We search 14 crystals that contain hafnium for a band gap of 1.85 eV, allowing 0.10 eV. The band gap of each candidate is computed separately with LDA in VASP 6.6.1. The crystal structures had been relaxed with PBEsol before these calculations.

The following table gives the known mean atomic mass for all candidates.

| candidate | structure | mean atomic mass (u) |
|---|---|---|
| HfTiN2 | P-3m1 | 63.59 |
| Hf2N | rutile | 123.66 |
| Hf4Ta5VSi6 | P3 | 114.89 |
| ZrHf3Se8 | I-42m | 104.87 |
| Zr2HfSiO8 | Amm2 | 43.08 |
| HfTiO4 | P2_1 | 48.39 |
| ZrHfO4 | Pc | 55.62 |
| SrHfO3 | P4/mbm | 62.82 |
| Hf2SnO6 | C2 | 63.52 |
| HfW2N3 | P-3m1 | 98.03 |
| Hf3NbS8 | I-42m | 73.74 |
| HfTiO4 | Pmc2_1 | 48.39 |
| HfSi2SnO8 | I-4m2 | 40.11 |
| HfTi3O8 | Cm | 37.51 |

The choice is guided by earlier results for crystals that contain hafnium: where the mean atomic mass is higher, the band gap is mostly smaller. The first result, for HfTiN2, is 0.00 eV. The result falls short of the target. We move to a lower mean atomic mass and take HfTi3O8 (37.51 u), which yields 1.86 eV. This crystal falls within the tolerance and is therefore the match. The search took two runs.